For Zr5CuSn3 (P6_3/mcm), I'm looking for the strain along [0001] under uniaxial stress that gives a mean nearest-neighbour distance of 2.8325 Å ± 0.0010 Å, using PBEsol in VASP. The runs are limited to the following settings: -1.5, 0, +1.5 and +3 %.

Run 1 at -1.5 % comes out at 2.8046 Å.

Stretching a crystal usually moves its atoms apart. Given that the value is too low, +1.5 % is the sensible next setting, and it gives 2.8231 Å.

The last two runs, joined by a straight line, hit the target at roughly +3.0 %. +3 % is the nearest setting I can use, and it gives 2.8327 Å.

This one is inside the tolerance, and the search ends with three runs.